The 10 crystals that contain germanium are searched for an elastic constant C13 of 173 GPa, within 6 GPa, by calculating one candidate at a time with MACE-MPA-0 in MACE 0.3.16.

For each candidate, the formation energy from earlier calculations is as follows.

\begin{tabular}{lr}
\hline
candidate & formation energy (eV/atom) \\
\hline
V7GeSnC7 (P3m1) & 0.0800 \\
Co3MoGe4 (R3) & -0.1494 \\
Mn6Fe3Si2Ge (P-3m1) & -0.2045 \\
BaGe5 (P6/mmm) & -0.1559 \\
TaWSi2Ge2 (P4mm) & -0.1987 \\
Ir4Si3Ge (R3) & -0.4786 \\
MgSi2GeN4 (I-4) & -0.7291 \\
Ge3Sn7Pb2 (P3m1) & 0.0976 \\
Si14GePb (P-42m) & 0.0978 \\
Co5Si3Ge2 (P4/mmm) & -0.2761 \\
\hline
\end{tabular}

Among crystals that contain germanium, those with a higher formation energy have mostly had a lower elastic constant C13 in earlier results, and the choice of candidates follows this.

The first candidate is TaWSi2Ge2, with an elastic constant C13 of 87 GPa.

To bring the value up, Ir4Si3Ge with a lower formation energy (-0.4786 eV/atom) is calculated next: 203 GPa.

Too high. Next is Co5Si3Ge2, whose formation energy is higher at -0.2761 eV/atom, giving 165 GPa.

Formation energy of the wanted crystal, as inferred from the results and the search rule: between -0.4786 eV/atom and -0.2761 eV/atom. No untried candidate lies in this range, so the search stops here. The closest value, 165 GPa, belongs to Co5Si3Ge2.